Which of 13 crystals that contain lanthanum reaches a linear thermal expansion coefficient at 300 K of 12.81 ×10⁻⁶/K, within 0.30 ×10⁻⁶/K? Candidates are calculated one after another with PBEsol in Quantum ESPRESSO. The table lists the shear modulus of every candidate, taken from earlier calculations.

| candidate | structure | shear modulus (GPa) |
|---|---|---|
| La2O3 | P-3m1 | 43.85 |
| La2TeS | P4/mmm | 31.65 |
| La4As3P | Pm-3m | 43.00 |
| La2SO2 | P-3m1 | 53.61 |
| LaRu3B2 | P6/mmm | 104.48 |
| LaScP2 | P4/mmm | 51.10 |
| La2O3 | R-3 | 45.74 |
| KLaO2 | R-3m | 38.28 |
| RbLaS2 | R-3m | 23.05 |
| RbLaSe2 | R-3m | 19.84 |
| LaHg2 | P6/mmm | 29.60 |
| La2AsP | P4/mmm | 44.01 |
| La2PTe | P4/mmm | 38.30 |

For crystals that contain lanthanum, earlier results link a higher shear modulus to a smaller linear thermal expansion coefficient at 300 K in most cases. This trend guides which candidate comes next.

1. The search starts with LaRu3B2: linear thermal expansion coefficient at 300 K is 8.32 ×10⁻⁶/K.
2. To raise the value, La2SO2 (shear modulus 53.61 GPa, so lower) is tried: 8.93 ×10⁻⁶/K.
3. The value is too low. La2TeS, whose shear modulus is lower at 31.65 GPa, gives 12.75 ×10⁻⁶/K.

The result lies within the tolerance, so the search stops at this crystal.